Target: an effective hole mass of 2.251 mₑ, within 0.080 mₑ. Candidates: 8 crystals of 5 elements. Each is calculated in turn with PBE+D3(BJ), using CP2K. Before these calculations, each structure was relaxed with PBE. The band gap of each candidate is known from earlier calculations and listed below.

| candidate | structure | band gap (eV) |
|---|---|---|
| Al3GaInAs3P2 | Cm | 1.3 |
| Li2Al2SiGe3O12 | P1 | 3.6 |
| Mg2Zn3CdSe5S | P3m1 | 1.0 |
| Mg2ZnCd3Se5S | P3m1 | 0.9 |
| Li4AlGa2InO8 | C2 | 2.8 |
| Mg2ZnCd4HgTe8 | Imm2 | 0.6 |
| Li2Al2Si3GeO12 | P1 | 4.5 |
| LiAlSiGeO6 | C2 | 4.0 |

In earlier results for crystals of 5 elements, band gaps and effective hole masses mostly rise together. A larger band gap thus suggests a larger effective hole mass.

1. For LiAlSiGeO6, the first candidate, the effective hole mass is 2.147 mₑ.
2. Since the value is too low, the next candidate has a larger band gap: Li2Al2Si3GeO12, with 4.5 eV. Result: 2.176 mₑ.

This matches the target of 2.251 mₑ, so this crystal is the one sought. The search ends after two runs.